Take W (Pm-3n). We change its share of W replaced by Ti until the density of states near the Fermi level is 0.47 states/eV per atom, within 0.01 states/eV per atom. The calculations are TASK, done in VASP 6.6.1. One point on the geometry. The structures come from an earlier relaxation with r2SCAN. There are runs at 0, 3.12, 6.25 and 12.5 %. Those are the only settings we can use.

At 0 %, the first run gives 0.35 states/eV per atom. At the extreme setting used first, the computed value is too low. The remaining settings lie on a single side, and 3.12 % is taken next. It gives 0.38 states/eV per atom. Draw a straight line through the last two runs. It hits the target at about 12.5 %. The nearest setting we can use is 12.5 %, and it gives 0.60 states/eV per atom. The last two runs define a straight line. That line reaches the target around 7.0 %. So we go to 6.25 %, which gives 0.47 states/eV per atom. This is close enough to 0.47 states/eV per atom. We are done, after four runs.